Tuning the minimum direct gap of ZnBeTeSe (P3m1) through the biaxial strain in the (0001) plane

The aim of this part of the work was to locate the biaxial strain in the (0001) plane for which the minimum direct gap of ZnBeTeSe (P3m1) equals 1.958 eV within a tolerance of 0.030 eV. The calculations were carried out with GLLB-SC in GPAW. The crystal structures used in these calculations had been relaxed beforehand with PBEsol. Since runs are possible only at -3, -1.5, 0, +1.5 and +3 %, the answer is restricted to these values.

At 0 %, the initial run gives 2.386 eV.

Being too high, this result called for a second run to establish the direction of change. At -1.5 %, we obtain 2.214 eV.

A straight line through the last two results reaches the target at about -3.7 %. The nearest available setting is -3 %, which gives 1.975 eV.

The result is thus within the tolerance, and the search concluded after three runs in total.

A complete record of the runs discussed above is given in the table that follows, in the order of their execution.

```
strain (%)  minimum direct gap (eV)
0                             2.386
-1.5                          2.214
-3                            1.975
```